# The mean nearest-neighbour distance of CdS (P6_3mc) as a function of shear strain between [11-20] and [1-100]: locating a target value

The aim here is to find the shear strain between [11-20] and [1-100] at which the mean nearest-neighbour distance of CdS (P6_3mc) comes to 2.5109 Å, within 0.0008 Å. Each step is a Stillinger-Weber calculation run in LAMMPS 22 Jul 2025. Calculations are available only at 0, +1.2, +2.4 and +3.6 %, so the answer has to be one of these settings.

The first run, at 0 %, gives 2.5264 Å. The first run used a setting at the end of the available range, and its result was too high. Only settings on one side therefore remain, and the next to try is +1.2 %, which gives 2.5212 Å.

From a straight line through the two latest points, the target should lie at roughly +3.6 %. A run at +3.6 %, the nearest setting to this, yields 2.5114 Å. We have thus reached 2.5109 Å within the tolerance, and the search finishes here.